FePd (NiAs type): finding the biaxial strain in the (0001) plane that gives a chosen density of states near the Fermi level

Using PBEsol in FLEUR, I searched for the biaxial strain in the (0001) plane that brings the density of states near the Fermi level of FePd (NiAs type) to 0.834 states/eV per atom, within 0.006 states/eV per atom. Runs can be done at -2, -1, 0, +1 and +2 % and at no other setting.

I began with a run at 0 % and got 0.763 states/eV per atom. The value is too low, and one run alone does not show the direction. A second run at −1 % gave 0.734 states/eV per atom. A linear estimate from the last two runs points to about +2.4 %. I used +2 %, the closest available setting, and it gave 0.830 states/eV per atom. Since this lies within the tolerance, no further runs were needed. The search took three runs in total.